# Change in volume per atom of lead-doped crystals that contain tin: locating a target value

Search among 10 lead-doped crystals that contain tin for a change in volume per atom of 0.134 %, within 0.030 %. Each candidate is calculated separately with r2SCAN, using the unnamed code.

The following table lists the distance to the site's neighbours of each candidate, known from earlier calculations.

| candidate | crystal structure | defect | mean distance to neighbours (Å) |
|---|---|---|---|
| CaSnO3 | R-3 | Pb-doped, cell of 40 atoms | 2.1865 |
| Zn3Al2SnO8 | Cm | Pb-doped, cell of 28 atoms | 2.1907 |
| Cu2ZnSnSe4 | I-42m | Pb-doped, cell of 40 atoms | 2.7122 |
| PtSn2 | fluorite | Pb-doped, cell of 24 atoms | 2.9026 |
| Sr4SnO6 | R-3c | Pb-doped, cell of 44 atoms | 2.1988 |
| Ba5Ga5Sn | P-6m2 | Pb-doped, cell of 44 atoms | 3.5416 |
| GeSn4Te5 | I4 | Pb-doped, cell of 40 atoms | 3.1928 |
| GeSn | wurtzite | Pb-doped, cell of 36 atoms | 2.7187 |
| Ti5Sn3 | P6_3/mcm | Pb-doped, cell of 32 atoms | 2.9541 |
| ZnSnP2 | I-42d | Pb-doped, cell of 40 atoms | 2.6029 |

Among lead-doped crystals that contain tin, a larger distance to the site's neighbours has mostly gone with a smaller change in volume per atom in earlier results. The search uses this as a guide.

Pb-doped PtSn2 is calculated first and gives 0.795 %. The last result is too high, so the next candidate has a larger distance to the site's neighbours: Pb-doped Ti5Sn3, with 2.9541 Å. It gives 0.409 %. Since the value exceeds the target, we move to a larger distance to the site's neighbours and take Pb-doped GeSn4Te5, whose distance to the site's neighbours is 3.1928 Å. The result is 1.170 %. Contrary to the rule of thumb, Pb-doped GeSn4Te5 lies further from the target. Hence the distance to the site's neighbours does not decide alone, and the search goes on. To lower the result, Pb-doped Ba5Ga5Sn is taken next, with a larger distance to the site's neighbours of 3.5416 Å. It gives 0.139 %. This crystal meets the target 0.134 % within the tolerance, so it is the one sought. The search ends after four runs.